Finding the pressure that gives ScGaO3 (R3c) a desired lattice parameter a

The question addressed here is at which pressure the lattice parameter a of ScGaO3 (R3c) reaches 5.1965 Å, within 0.0030 Å, and it is answered by PBE calculations in Quantum ESPRESSO. Calculations are available only at 0, 2.5, 5, 7.5 and 10 GPa, so the answer can be given only in terms of these settings.

Starting at 0 GPa, the first run returns 5.2179 Å. The present value is too high. Given that pressure usually shortens the lattice parameters, the appropriate step is towards 5 GPa, and the run at that setting returned 5.1804 Å. Drawing a straight line through the two most recent runs places the target at roughly 2.9 GPa, so the next run is made at the nearest available setting, 2.5 GPa, and gives 5.1983 Å. With this value inside the tolerance, the search is complete, having taken three runs in total.